This search covers 12 crystals that contain vanadium. We seek an elastic constant C33 of 242 GPa within 20 GPa. Each candidate is calculated in turn with PET-OMat-S in UPET 0.3.1.

The table lists the formation energy of each candidate, taken from earlier calculations.

\begin{tabular}{lrr}
\hline
candidate & structure & formation energy (eV/atom) \\
\hline
VWN2 & P6\_3/mmc & -0.7600 \\
Ti4V2CN & P-3m1 & -0.5926 \\
VAuTe2 & P-3m1 & -0.1189 \\
Ta2VC3 & P-3m1 & -0.5645 \\
VSnPbC & P3m1 & 0.7264 \\
LuVHg & I4mm & 0.1182 \\
VBC & P-6m2 & -0.1701 \\
V3S2 & R32 & -0.4666 \\
VAg8 & I4/mmm & 0.1400 \\
V3MoC2 & P-3m1 & -0.4284 \\
ZrV2C3 & I4/mmm & -0.4674 \\
VFe5Co4 & P4/mmm & -0.0612 \\
\hline
\end{tabular}

This trend holds for crystals that contain vanadium in earlier results: a higher formation energy mostly means a lower elastic constant C33. It guides the next choice. For Ti4V2CN, the first candidate, the elastic constant C33 is 272 GPa. This is too high, so a crystal with a higher formation energy is next: Ta2VC3, with -0.5645 eV/atom. It gives 509 GPa. Ta2VC3 breaks the rule of thumb. Its result lies further from the target. Other factors besides formation energy matter. The search continues. Since the value is too high, we try VFe5Co4. Its formation energy of -0.0612 eV/atom is higher. The result is 233 GPa. This is the crystal sought. In total, three runs were made.